We want to find the biaxial strain in the (0001) plane at which Ti8Al4CN3 (P-3m1) has a density of 4.38 g/cm³, within 0.01 g/cm³. The runs are done with r2SCAN, using VASP 6.6.1. It is worth stating the constraint explicitly: the only settings available for runs are -2, -1, 0, +1 and +2 %.

A first run at +2 % yields 4.14 g/cm³. The value so far is too low. Since stretching a crystal usually lowers its density, the next setting should lie on the side this indicates, and so we take 0 %, which gives 4.26 g/cm³. Treating the last two runs as lying on a straight line, the target falls at about -2.0 %. At -2 %, the nearest available setting, we find 4.38 g/cm³. That meets the tolerance, and we can stop after three runs.